# Selecting among crystals that contain hafnium by their formation energy

We searched 12 crystals that contain hafnium for a formation energy of -0.60 eV/atom (within 0.06 eV/atom). The formation energy of each candidate was computed in turn with PET-OMat-S in UPET 0.3.1. Each candidate's volume per atom is already available from earlier calculations, and we list these values here.

| candidate | volume per atom (Å³) |
|---|---|
| ZrHf2CN2 (Pm) | 12.1 |
| HfSi2N4 (I-42d) | 10.6 |
| GdHf2Ge2 (I4/mmm) | 21.8 |
| HfZnCu2S4 (I-4) | 20.1 |
| Hf2VN3 (P2_1/m) | 10.9 |
| Hf2Zn (I4/mmm) | 19.7 |
| ZrHf2TiN4 (C2/m) | 11.4 |
| Hf6Sn2B (P-62m) | 20.2 |
| Zr3HfCu2 (P2/m) | 19.2 |
| HfCo6Si2Ge4 (P-6m2) | 12.8 |
| ZrHfMo2Si4 (Pmm2) | 16.4 |
| Hf4Pt7Ge6 (Im-3m) | 17.0 |

We are guided by earlier results for crystals that contain hafnium, in which a larger volume per atom mostly came with a higher formation energy.

The first candidate is Hf2VN3, with a formation energy of -1.53 eV/atom.

The result falls short of the target, which points to a larger volume per atom. We therefore take Hf4Pt7Ge6 (17.0 Å³) and obtain -0.64 eV/atom.

This meets the target of -0.60 eV/atom within the tolerance, so the search ends with this crystal.